The task is to find which of 16 crystals of three elements has a mean nearest-neighbour distance of 2.60 Å, within 0.03 Å. The mean nearest-neighbour distance is calculated for one candidate at a time with PET-OMAD-S in UPET.

To guide the choice, here is the mean atomic mass of every candidate, known before the search.

| candidate | mean atomic mass (u) |
|---|---|
| Cu3Au2Sn (C2) | 117 |
| Al8Cu3Ir (C222) | 50 |
| In4SbAs3 (Cm) | 101 |
| Zn3Cd2S5 (R3m) | 58 |
| Ti2P4Se (P-6m2) | 43 |
| InSbSe2 (I4/mcm) | 99 |
| Ga2AsP (Pmn2_1) | 61 |
| Hf2CN (P-3m1) | 96 |
| Cd3TeSe2 (Immm) | 104 |
| GaAlAs2 (P-4m2) | 62 |
| CuHg3S4 (Pmm2) | 99 |
| WSiC2 (Pm) | 59 |
| CdPbS2 (R3m) | 96 |
| InAlN2 (P-6m2) | 42 |
| MgZnO2 (Cm) | 30 |
| Al2AsP (P3m1) | 40 |

The search is guided by a trend seen in earlier results for crystals of three elements. Those with a higher mean atomic mass mostly also have a larger mean nearest-neighbour distance.

1. First up is Cd3TeSe2, with a result of 2.81 Å.
2. The target lies below this result, so the search continues with CdPbS2, which has a lower mean atomic mass of 96 u. It yields 2.59 Å.

This is the crystal the search was looking for.